Selecting from films that contain gallium by ionisation energy

Among 8 films that contain gallium, the aim is an ionisation energy of 5.038 eV within 0.030 eV. Candidates are calculated one after another with LDA in SIESTA 5.4.2. Geometries come from an earlier relaxation with PBE.

The table below lists the band gap of each candidate, taken from earlier calculations.

| candidate | crystal structure | film | band gap (eV) |
|---|---|---|---|
| Ga3InSb4(11-20) | R3m | 4.5 Å | 1.018 |
| GaInAs2(11-20) | R3m | 8.4 Å | 0.922 |
| Ga3SbAsP(11-20) | P3m1 | 8.2 Å | 0.940 |
| AlGa2SbAs2(010) | Cm | 8.4 Å | 0.961 |
| Ga3InN4(010) | Cm | 8.3 Å | 1.040 |
| GaAlN2(11-20) | P3m1 | 4.8 Å | 1.514 |
| Ga2Se3(010) | Cc | 12.0 Å | 1.152 |
| Al2GaAsP2(11-20) | P3m1 | 7.9 Å | 1.208 |

For films that contain gallium, earlier results point to a trend: a larger band gap mostly comes with a higher ionisation energy. The choice of candidates follows it. Starting with Ga3SbAsP(11-20), the calculation gives 4.967 eV. Too low. Moving to a larger band gap, the next choice is AlGa2SbAs2(010) (0.961 eV), which yields 5.050 eV. This is the crystal that was looked for, and the search ends here.